Our question is at what strain along [100] under uniaxial stress the uniaxial stress of Al2Ga (I4/mmm) reaches -0.60 GPa, allowing a tolerance of 0.06 GPa. To answer it, we run calculations with PET-OMat-S in UPET. Only -1.6, -0.8, +0.8 and +1.6 % are available as settings for the runs, and any answer must be chosen from among them.

Our first calculation, at +1.6 %, yields 0.51 GPa.

Because the current value is too high, we need to push it the other way. Here a basic physical fact helps: more stretching needs more tensile stress. Following it, we choose -0.8 % and obtain -0.24 GPa.

A linear estimate from the last two runs points to roughly -1.95 %. The nearest setting we can use is -1.6 %, which gives -0.62 GPa.

The result lies within the tolerance, which means the search is finished. Reaching -0.60 GPa took three runs.